For Bi4TeSeO4 (C2/m), the strain along [001] under uniaxial stress that gives a volume per atom of 20.629 Å³, within 0.020 Å³, is sought here with PBE in CP2K 2026.2. The accessible settings are limited to -1.5, 0, +1.5 and +3 %, and no intermediate values can be run.

Starting at +1.5 %, the result is 20.504 Å³.

Physically, stretching a crystal usually gives it more volume. The value so far being too low, the next run uses +3 % and produces 20.622 Å³. Here the result falls within the tolerance, which concludes the search.